The question is which strain along [11-20] under uniaxial stress brings the density of W3MoSe2S6 (P3m1) to 7.877 g/cm³, within 0.010 g/cm³. Calculations with GFN1-xTB in tblite 0.8.0 answer it. The available settings are -1.5, 0, +1.5 and +3 %. No others can be run.

The search starts at +3 %. The result is 7.721 g/cm³. The value so far is too low. It is known that stretching a crystal usually lowers its density. This points to +1.5 %. The run there gave 7.797 g/cm³. Fitting a straight line to the last two points puts the target at about -0.1 %. The run at 0 %, the nearest option, gives 7.879 g/cm³. This matches the target within the tolerance. The search ends here.